Our task is to find, among 13 crystals that contain carbon, a crystal whose density equals 2.97 g/cm³ within 0.30 g/cm³. Calculations with MACE-MPA-0 in MACE are carried out for one candidate at a time. For all candidates, the mean atomic mass is known in advance. The values are as follows.

```json
[
  {"candidate": "Ti4CN (C2/m)", "mean atomic mass (u)": 36},
  {"candidate": "Ta2Nb2C3 (R3m)", "mean atomic mass (u)": 83},
  {"candidate": "ZrC2O6 (C222)", "mean atomic mass (u)": 23},
  {"candidate": "Si8GeSn2C5 (P3m1)", "mean atomic mass (u)": 37},
  {"candidate": "Hf3TiC4 (Pm-3m)", "mean atomic mass (u)": 79},
  {"candidate": "Zr2HfCN2 (I4/mmm)", "mean atomic mass (u)": 67},
  {"candidate": "Hf3Ta5C5 (Cm)", "mean atomic mass (u)": 115},
  {"candidate": "Ta2Mo2CN3 (P3m1)", "mean atomic mass (u)": 76},
  {"candidate": "Sc2In2CdHgC4 (P-4m2)", "mean atomic mass (u)": 68},
  {"candidate": "Ti3V2CN4 (R-3m)", "mean atomic mass (u)": 31},
  {"candidate": "GePbC (P3m1)", "mean atomic mass (u)": 97},
  {"candidate": "Si2SnCO8 (Cmmm)", "mean atomic mass (u)": 26},
  {"candidate": "Ca3NbAs2C (P-6m2)", "mean atomic mass (u)": 54}
]
```

Since earlier results for crystals that contain carbon show that a higher mean atomic mass mostly accompanies a higher density, we let the mean atomic mass guide the choice.

1. We begin with Sc2In2CdHgC4, for which the calculation gives 6.41 g/cm³.
2. This is too high, so a crystal with a lower mean atomic mass is taken next: Ti4CN, with a mean atomic mass of 36 u. It gives 4.60 g/cm³.
3. The result exceeds the target. We therefore turn to ZrC2O6, whose mean atomic mass is lower at 23 u, and obtain 3.09 g/cm³.

The value is within the tolerance of the target, and this crystal is the one sought.